**Crystals of space group F-43m with a chosen maximum zone-centre phonon frequency without LO shift**

Which of these 9 crystals of space group F-43m has a maximum zone-centre phonon frequency without LO shift of 1036 cm⁻¹, within 30 cm⁻¹? The maximum zone-centre phonon frequency without LO shift is calculated with SevenNet-l3i5 in SevenNet 0.13.0, one candidate at a time.

Each candidate's mean atomic mass is already available, as listed here.

| candidate | mean atomic mass (u) |
|---|---|
| MgZnGa4O8 | 35.5 |
| SnSiO4 | 35.1 |
| SrLiZrNbO6 | 37.5 |
| YCu4Au | 90.0 |
| MnCoNiPb | 94.9 |
| BaSrTaInO6 | 61.7 |
| SrCaCrBiSe6 | 86.2 |
| BaCaGaRuO6 | 44.4 |
| BaSrTiNbO6 | 46.2 |

As a guide, earlier results show that crystals of space group F-43m with a higher mean atomic mass mostly have a lower maximum zone-centre phonon frequency without LO shift.

The search starts with YCu4Au, which gives 275 cm⁻¹. That is below the target. Next comes MgZnGa4O8, with a lower mean atomic mass of 35.5 u, and it gives 644 cm⁻¹. Since the result is below the target, a crystal with a lower mean atomic mass comes next. SnSiO4, at 35.1 u, gives 1042 cm⁻¹. This meets the target: SnSiO4, with 1042 cm⁻¹, found after three runs.